The question here is at which strain along [001] under uniaxial stress the mean nearest-neighbour distance of ZrTi3O8 (C222) reaches 1.953 Å, within 0.001 Å, and calculations with PET-OMat-S in UPET are used to answer it. At our disposal are runs at the settings -3, -1.5, 0, +1.5 and +3 % and at no others, and it is within this set that the answer has to be found.

Starting at +1.5 %, one obtains 1.964 Å.

It is known that stretching a crystal usually moves its atoms apart. With the current value too high, this fixes the side on which the search must continue, and the run with −1.5 % returned 1.953 Å. That meets the target. The setting sought is −1.5 %, with a result of 1.953 Å, found in two runs.